## A target ionisation energy among films that contain oxygen

We want to find, among 11 films that contain oxygen, a crystal whose ionisation energy is 8.12 eV, allowing 0.10 eV. The ionisation energy is calculated for one candidate after another with r2SCAN in the unnamed code. The table below gives the band gap of the candidates, as found in earlier calculations.

| candidate | crystal structure | film | band gap (eV) |
|---|---|---|---|
| TaGaO4(001) | P2/c | 5.0 Å | 3.42 |
| TaVO5(100) | Pmn2_1 | 9.4 Å | 1.94 |
| ZnAlNO(100) | Pca2_1 | 5.5 Å | 2.53 |
| ZnO(110) | P4_2/mnm | 13.7 Å | 1.42 |
| ScHfTaO6(100) | P4_2nm | 4.8 Å | 4.51 |
| Ba2SnPbO6(100) | – | 9 Å, O at the surface | 0.87 |
| LaTaSiGeO8(100) | I-4m2 | 10.4 Å | 3.04 |
| Mg2ZnCdO4(11-20) | P3m1 | 5.0 Å | 2.24 |
| TiO2(100) | Pbcn | 6.8 Å | 2.97 |
| SrBiIO2(100) | Cmcm | 5.9 Å | 3.14 |
| K2Ge2Pb2O7(10-10) | P-3 | 15.0 Å | 2.88 |

Among films that contain oxygen, a larger band gap has mostly gone with a higher ionisation energy in earlier results. We use this to decide which candidate to try.

We start with LaTaSiGeO8(100), which gives 7.14 eV.

Since the value is too low, we pick a candidate with a larger band gap. That is ScHfTaO6(100), at 4.51 eV, which yields 8.03 eV.

That matches the target of 8.12 eV, so this crystal is the one sought.